Target longitudinal speed of sound in crystals of space group Cmmm

Goal: find one of 11 crystals of space group Cmmm with a longitudinal speed of sound of 7.275 km/s, within 0.100 km/s. Candidates are calculated one by one with MACE-MPA-0 in MACE.

The following table gives the known mean nearest-neighbour distance of the candidates. All values are from earlier calculations.

```
candidate  mean nearest-neighbour distance (Å)
Fe4PdRu                                  2.510
ZrGeO4                                   1.958
NaLaZr2O6                                2.199
HfGeO4                                   1.952
HfTiNbN3                                 2.191
V2ZnAl5                                  2.604
TiGeO4                                   1.931
TiSiGe2O8                                1.854
TaMo                                     2.747
CeNi4Sn                                  2.545
IrRuO4                                   1.980
```

For crystals of space group Cmmm, earlier results link the two properties. Those with a larger mean nearest-neighbour distance mostly have a lower longitudinal speed of sound. The next candidate is chosen on this basis.

1. First candidate: HfGeO4. Result: 6.545 km/s.
2. This falls short. The next candidate, TiSiGe2O8, has a smaller mean nearest-neighbour distance of 1.854 Å. Its result is 8.892 km/s.
3. A linear estimate from the last two results gives a mean nearest-neighbour distance of about 1.922 Å. The closest remaining candidate is TiGeO4, at 1.931 Å. The result is 8.211 km/s.

No crystal was found. The mean nearest-neighbour distance of the wanted crystal is expected to lie between 1.931 Å and 1.952 Å, given the results and the rule that guided the search. None of the remaining candidates falls there. The nearest value came from HfGeO4: 6.545 km/s. The search used three runs in total.